Using MACE-MPA-0 in MACE, we calculate the Debye temperature of 10 crystals that contain lead one by one until one comes within 10 K of 445 K.

Here is the mean nearest-neighbour distance of each candidate, taken from earlier calculations.

\begin{tabular}{lrr}
\hline
candidate & structure & mean nearest-neighbour distance (Å) \\
\hline
Zn2GePbO6 & R3 & 1.9828 \\
SiGePb & Cm & 2.5096 \\
Si4Ge4PbC & Imm2 & 2.3149 \\
ZrAl2PbO6 & P4/mmm & 2.0060 \\
Si2Ge2SnPb & Cm & 2.4926 \\
MnAgPtPb & F-43m & 2.8892 \\
CsPbBrCl2 & P4/mmm & 3.1378 \\
Sr2ZrPbO6 & P4/m & 2.2264 \\
Mg4PbBi2P2 & P4/mmm & 2.7215 \\
Pb2SeS & Pmn2\_1 & 2.9910 \\
\hline
\end{tabular}

For crystals that contain lead, earlier results suggest that the mean nearest-neighbour distance and the Debye temperature tend to move in opposite directions: a larger mean nearest-neighbour distance mostly means a lower Debye temperature. That guides which candidate to try. First up is Si4Ge4PbC, with a Debye temperature of 285 K. Too low, so the next candidate should have a smaller mean nearest-neighbour distance. We take ZrAl2PbO6 (2.0060 Å) and get 597 K. A linear estimate from the last two results points to a mean nearest-neighbour distance of roughly 2.1565 Å. The closest remaining candidate is Sr2ZrPbO6, at 2.2264 Å, which gives 442 K. So this crystal matches within the tolerance, and the search stops here.